This search looks among 11 crystals of space group P3m1 that contain phosphorus for a maximum zone-centre phonon frequency without LO shift of 324 cm⁻¹, within 10 cm⁻¹, calculating one candidate at a time with PBEsol in VASP.

The table below lists the mean nearest-neighbour distance of each candidate, taken from earlier calculations.

| candidate | mean nearest-neighbour distance (Å) |
|---|---|
| AlGa3P4 | 2.355 |
| AlGa2P2N | 2.157 |
| GaAlP2 | 2.359 |
| Ga6As5P | 2.424 |
| B3PN2 | 1.620 |
| Al6As5P | 2.435 |
| In6AsP5 | 2.551 |
| Ca2PI | 2.898 |
| Al2GaP3 | 2.363 |
| In6As5P | 2.614 |
| GaSbAsP | 2.487 |

Earlier results for crystals of space group P3m1 that contain phosphorus show that those with a larger mean nearest-neighbour distance mostly have a lower maximum zone-centre phonon frequency without LO shift, and this guides the choice. The first candidate is Al6As5P, with a maximum zone-centre phonon frequency without LO shift of 436 cm⁻¹. Since the result is too high, In6As5P is chosen for its larger mean nearest-neighbour distance (2.614 Å). It gives 306 cm⁻¹. From a linear estimate through the last two results, the target lies near a mean nearest-neighbour distance of 2.589 Å. The closest remaining candidate is In6AsP5, at 2.551 Å, giving 328 cm⁻¹. This is within the tolerance of the target, so this crystal is the one sought.